## Determination of the pressure at which InN (wurtzite) reaches a target elastic constant C11

Target: elastic constant C11 of InN (wurtzite) equal to 226 GPa, tolerance 1 GPa. Variable: pressure. Method: PBEsol. Program: VASP 6.6.1. Runs are available only at the following settings: 0, 1.5, 3 and 6 GPa.

Run 1, at 0 GPa: 214 GPa.

The first run used a setting at one end of the available range and gave a value below the target. Only settings on one side remain. The next run uses 3 GPa and gives 226 GPa.

The tolerance is met. No further runs are made.